Calculations with PBEsol in Quantum ESPRESSO were made, one candidate at a time, to find which of 12 crystals that contain potassium had a shear modulus of 73 GPa within 1 GPa.

Values of the mean nearest-neighbour distance from earlier calculations are given below for all candidates.

<table>
<tr><th>candidate</th><th>structure</th><th>mean nearest-neighbour distance (Å)</th></tr>
<tr><td>KLi3I4</td><td>Pm-3m</td><td>3.15</td></tr>
<tr><td>KTlI2</td><td>P-3m1</td><td>3.47</td></tr>
<tr><td>KLiS</td><td>P4/nmm</td><td>2.72</td></tr>
<tr><td>RbKBr2</td><td>P4/mmm</td><td>3.35</td></tr>
<tr><td>KPbBr3</td><td>cubic perovskite</td><td>3.17</td></tr>
<tr><td>KAg3Cl4</td><td>Pm-3m</td><td>2.81</td></tr>
<tr><td>K3NaI4</td><td>Pm-3m</td><td>3.43</td></tr>
<tr><td>K2ICl</td><td>P4/mmm</td><td>3.34</td></tr>
<tr><td>KRhO2</td><td>R-3m</td><td>2.21</td></tr>
<tr><td>KCu4S3</td><td>P4/mmm</td><td>2.42</td></tr>
<tr><td>KLiTe</td><td>P6_3/mmc</td><td>3.01</td></tr>
<tr><td>CsKSe</td><td>half-Heusler</td><td>3.46</td></tr>
</table>

Earlier results for crystals that contain potassium showed that those with a larger mean nearest-neighbour distance mostly had a lower shear modulus. This guided the choice of candidates.

1. First, K3NaI4 was calculated: 7 GPa.
2. Since the value fell short of the target, KRhO2, with its smaller mean nearest-neighbour distance of 2.21 Å, was taken next, giving 73 GPa.

This one fell within the tolerance and was taken as the result of the search for 73 GPa.